Among 10 crystals of three elements, one with a shear modulus of 21 GPa, within 2 GPa, was sought. The shear modulus was calculated for one candidate at a time with Quantum ESPRESSO at the LDA level. The candidates are listed below together with their mean nearest-neighbour distance, taken from earlier calculations.

| candidate | structure | mean nearest-neighbour distance (Å) |
|---|---|---|
| Ba2ClF3 | Pn-3m | 2.790 |
| BaZrO3 | cubic perovskite | 2.249 |
| Li4IBr3 | Pm-3m | 2.728 |
| KNbO3 | R3m | 2.070 |
| Ag3AuS2 | R32 | 2.318 |
| HfPtGe | half-Heusler | 2.628 |
| Zn4TeSe3 | P-43m | 2.445 |
| Al2AsP | I-42d | 2.377 |
| BaMgGe | half-Heusler | 3.098 |
| Ba2TeSe | P4/mmm | 3.349 |

For crystals of three elements, it was found earlier that the shear modulus is mostly lower where the mean nearest-neighbour distance is larger. This trend is used in selecting candidates.

1. For Ba2ClF3, calculated first, the result was 6 GPa.
2. Since the last result was too low, a candidate with a smaller mean nearest-neighbour distance was taken. For Li4IBr3 (2.728 Å), 20 GPa was obtained.

The target of 21 GPa is thus met within the tolerance, and the search is concluded after two runs.